# Adjusting share of Y replaced by Lu to reach a target maximum zone-centre vibration frequency in NaYS2 (R-3m)

This section finds the share of Y replaced by Lu at which the maximum zone-centre vibration frequency of NaYS2 (R-3m) comes to 263.0 cm⁻¹, within 1.0 cm⁻¹, using calculations with PET-OMAD-S in UPET. Calculations are available only at 0, 33.3, 66.7 and 100 %.

The first run, at 33.3 %, gives 269.7 cm⁻¹.

The value is too high, and a single run does not tell which direction to take, so a second run follows at 0 %, giving 272.1 cm⁻¹.

The direction was wrong, so the search turns around to 66.7 %. It gives 262.4 cm⁻¹.

The result is within the tolerance, and with that the search is complete after three runs.

To hit exactly 263.0 cm⁻¹, interpolation between the runs suggests a setting of about 64.0 %.